Step by step: choosing the pressure for a wanted density in Sc2TiInO6 (R3)

The task was to find the pressure that brought the density of Sc2TiInO6 (R3) to 5.14 g/cm³, within 0.01 g/cm³. Each run was a PBEsol calculation done in VASP. We could only run calculations at 0, 2, 4 and 6 GPa, so we limited the search to these settings.

At 0 GPa, the first calculation gave 4.98 g/cm³. At this point the value was too low. We knew that pressure raises the density, so we chose 4 GPa as the next setting, on the side that this pointed to. It gave 5.09 g/cm³. From the last two points, a straight line gave about 5.8 GPa for the target. The nearest available setting was 6 GPa. It gave 5.14 g/cm³. This met the target of 5.14 g/cm³ within the tolerance, so we stopped.